The task is to find the biaxial strain in the (001) plane at which the minimum direct gap of AlN (rock salt) reaches 6.15 eV, within 0.02 eV. r2SCAN calculations in Quantum ESPRESSO provide the answer. The structures are relaxed with PBE first and then used as they are. The setup permits calculations at -3, -2, -1 and 0 % and at no other settings.

A first calculation at 0 % returns 6.01 eV.

Because the first run sits at an end of the range and falls short, the search continues on the one remaining side. Setting -2 % follows and yields 6.18 eV.

With the target bracketed by -2 % and 0 %, the next setting is -1 %. It returns 6.10 eV.

This search ends without a qualifying setting. The neighbouring settings -2 % and -1 % bracket the target of 6.15 eV, and neither falls within the tolerance. The closest result belongs to -2 %, at 6.18 eV. Linear interpolation between the two results gives about -1.6 % for the target.